Here we search for one setting. What biaxial strain in the (001) plane brings the density of LiBr (rock salt) to 3.490 g/cm³? We accept any result within 0.006 g/cm³. The runs use VASP with PBE. The available settings are -1, 0, +1 and +2 %. No values in between can be computed here.

Our starting point is 0 %. There the value is 3.451 g/cm³. We are too low at the moment. Recall that stretching a crystal usually lowers its density. This points us to -1 %, which gives 3.492 g/cm³. This is within the tolerance, and the search ends. In total we made two runs. An interpolation between runs puts exactly 3.490 g/cm³ at roughly -0.95 %.